Tuning the basal-plane Drude plasma energy of SrIr2 (cubic Laves) by biaxial strain in the (001) plane

To find the biaxial strain in the (001) plane that brings the basal-plane Drude plasma energy of SrIr2 (cubic Laves) to 3.67 eV (within 0.04 eV), a series of PBEsol calculations was run in the unnamed code. Runs are available only at -3, -1.5, +1.5 and +3 %.

First, at +1.5 %: 3.26 eV. A second point is needed to find the direction, as the value is too low. At -3 % it is 3.75 eV. Between -3 % and +1.5 % the target is crossed. A run at -1.5 % gives 3.54 eV. Result of the search: no setting found. The target, 3.67 eV, falls between the values for the neighbouring settings -3 % and -1.5 %, and neither is close enough. -3 % is nearer, at 3.75 eV. Interpolating linearly, the target would be reached at about -2.4 %.